The task is to find, among 17 crystals of three elements, one with a maximum zone-centre phonon frequency without LO shift of 522 cm⁻¹ within 30 cm⁻¹. Candidates are calculated one after another using PET-OMAD-S in UPET. Earlier calculations have already provided the bulk modulus for all the candidates, which are listed here.

| candidate | structure | bulk modulus (GPa) |
|---|---|---|
| Ge5Sn2Te7 | C2/m | 47 |
| Ta3AlC | Pm-3m | 211 |
| B7PN6 | I-4m2 | 318 |
| LuTlS2 | R-3m | 50 |
| Ga2InSb3 | P3m1 | 45 |
| PtRuW2 | Pmm2 | 304 |
| GaInSe2 | P4/mmm | 60 |
| GeSn2C | P3m1 | 73 |
| MgAgSb | half-Heusler | 62 |
| MgCd2S3 | P3m1 | 58 |
| WPbO4 | I4_1/a | 70 |
| YSc5N6 | P-3m1 | 195 |
| MgHgS2 | R3m | 57 |
| Hf4Ti3N7 | C2/m | 258 |
| Mg5Te3Se2 | R3m | 38 |
| In2CS | P3m1 | 69 |
| SrClF | P4/nmm | 53 |

Previous work on crystals of three elements shows that a higher bulk modulus mostly comes with a higher maximum zone-centre phonon frequency without LO shift, which gives us a sensible order in which to try the candidates.

The search begins with B7PN6, for which the result is 1189 cm⁻¹. To bring the value down, we pick a crystal with a lower bulk modulus: GeSn2C, at 73 GPa. This gives 504 cm⁻¹. This is the crystal we were looking for, so the search stops here.